A target maximum zone-centre phonon frequency without LO shift among crystals that contain hafnium

Which crystal, of 11 crystals that contain hafnium, reaches a maximum zone-centre phonon frequency without LO shift of 475 cm⁻¹, within 20 cm⁻¹? Candidates are calculated singly with SevenNet-0 in SevenNet 0.13.0.

The table lists the mean nearest-neighbour distance of each candidate, taken from earlier calculations.

| candidate | mean nearest-neighbour distance (Å) |
|---|---|
| HfNbN2 (P-3m1) | 2.228 |
| Lu2Hf2O7 (Fd-3m) | 2.117 |
| Sr3ZrHf2O9 (P-3m1) | 2.246 |
| ZrHf2NbO8 (R3m) | 2.183 |
| HfTiCN (P4/mmm) | 2.217 |
| HfWSiGeO8 (Imm2) | 1.873 |
| NaLaHfPbO6 (F-43m) | 2.231 |
| HfVCoSi2 (I-4m2) | 2.450 |
| ZrHfTi2Si4 (Pm) | 2.541 |
| HfSiSe4 (P-4m2) | 2.563 |
| HfNiSi2Ge2 (F222) | 2.683 |

Earlier results for crystals that contain hafnium suggest that a larger mean nearest-neighbour distance usually comes with a lower maximum zone-centre phonon frequency without LO shift. The search uses this.

Starting with ZrHfTi2Si4 gives 380 cm⁻¹. Since the value is too low, HfVCoSi2 is tried next for its smaller mean nearest-neighbour distance of 2.450 Å. It gives 478 cm⁻¹. That matches 475 cm⁻¹ within the tolerance. The search stops after two runs.